# Search for a target maximum zone-centre phonon frequency without LO shift among crystals that contain sulfur

This section identifies which of 10 crystals that contain sulfur has a maximum zone-centre phonon frequency without LO shift of 376 cm⁻¹, within 6 cm⁻¹. The maximum zone-centre phonon frequency without LO shift is calculated for one candidate at a time with PBEsol in VASP.

The volume per atom of every candidate is known from earlier calculations and is given in the following table.

```
candidate   structure  volume per atom (Å³)
GeSnS2           R-3m                 21.28
Zn2CdSeS2       I-4m2                 22.05
MgCd2S3         I-4m2                 24.01
Zn3SeS2        P6_3mc                 20.28
Mg3ZnS4         P-6m2                 20.39
CdGeCS           Pmm2                 17.61
Zn3PbSe2S2       Cmm2                 23.16
RbNaS          P4/nmm                 27.24
KLuS2            R-3m                 24.01
Cd4Te2SeS          Cm                 30.21
```

Earlier results for crystals that contain sulfur show that those with a larger volume per atom mostly have a lower maximum zone-centre phonon frequency without LO shift. This trend guides the choice of candidates.

The initial calculation, for Zn2CdSeS2, yields 307 cm⁻¹. A result below the target calls for a crystal with a smaller volume per atom. The next candidate, Zn3SeS2 (20.28 Å³), gives 336 cm⁻¹. The last two results, taken on a straight line, point to a volume per atom of about 17.84 Å³. The closest remaining crystal, CdGeCS with 17.61 Å³, gives 710 cm⁻¹. The search ended without a match. The results so far and the rule that guided the search place the wanted crystal at a volume per atom between 17.61 Å³ and 20.28 Å³, but none of the untried candidates lies in that range. The closest result was that of Zn3SeS2, at 336 cm⁻¹.